The question is at which strain along [0001] under uniaxial stress the volume per atom of Ge4SnTe4Se (R3m) reaches 26.30 Å³, within 0.02 Å³. Calculations with PBEsol in VASP are used to answer it. No settings other than -0.75, 0, +0.75 and +1.5 % could be computed in this series.

The series began at +0.75 %, with a result of 26.40 Å³. Since the value so far is too high and stretching a crystal usually gives it more volume, the search continued with 0 %. This run gave 26.29 Å³. This result falls within the accepted tolerance around the target of 26.30 Å³. No further setting was tested.